Finding the pressure that gives CdSiAs2 (P3m1) a chosen lattice parameter c

We searched for the pressure that gave CdSiAs2 (P3m1) a lattice parameter c of 6.768 Å, within 0.003 Å. The calculations used LDA in Quantum ESPRESSO. We could run the calculations at 0, 1, 2 and 3 GPa and at no other settings.

The search began at 0 GPa, which gave 6.789 Å.

We had a value that was too high. The physics was clear: pressure usually shortens the lattice parameters. So 2 GPa came next. Its result was 6.748 Å.

A straight line through the last two runs reached the target at about 1.0 GPa. The nearest available setting was 1 GPa. It gave 6.768 Å.

The result was close enough to the target of 6.768 Å. The search ended after three runs.